**Setting the density of BP (zinc blende) by varying the pressure**

At what pressure does the density of BP (zinc blende) reach 3.101 g/cm³, to within 0.010 g/cm³? We answer this with PBEsol calculations in Quantum ESPRESSO 7.5. Since calculations could be done at 0, 3, 6 and 12 GPa only, the question must be answered among these values.

We begin at 0 GPa and obtain 3.004 g/cm³.

With the value too low, the relevant fact is that pressure raises the density. Accordingly the next run uses 3 GPa, giving 3.056 g/cm³.

Drawing a straight line through the last two results, we expect the target near 5.6 GPa. We therefore run at 6 GPa, the closest available setting, and obtain 3.106 g/cm³.

Since this is within the tolerance of the target value, the search is complete after three runs.